The following question is considered: at which share of Mg replaced by Zn is a lattice parameter c of 6.76 Å obtained for MgI2 (CdI2 type), within 0.01 Å? It is answered by calculations with PET-MAD-S 1.6+D3(BJ) in UPET. The settings open to calculation are restricted to 0, 25, 50, 75 and 100 %.

The first run, at 25 %, gives 6.80 Å. Because the value is too high and the direction of the required change is not yet known, a second calculation is performed at 50 %. The result is 6.76 Å. Since this falls within the tolerance, the search is complete, two runs having been made.